## Search over pressure for a target density in Cd3As2 (Pn-3m)

At which pressure does the density of Cd3As2 (Pn-3m) come to 6.26 g/cm³, within 0.05 g/cm³? This is determined by calculations with PBEsol in the unnamed plane-wave code. The search is confined to -2, -1, 0, 0.3, 0.7, 1.5, 3, 5 and 7.5 GPa, since runs are possible at these settings only.

A first run at 3 GPa gives a value of 6.69 g/cm³.
The result so far is too high, and pressure raises the density. On that basis the search continues with 0 GPa, which returns 6.37 g/cm³.
By a linear estimate the target lies at about -1.03 GPa. The nearest setting, -1 GPa, is run next and gives 6.25 g/cm³.
This agrees with the target within tolerance, which ends the search.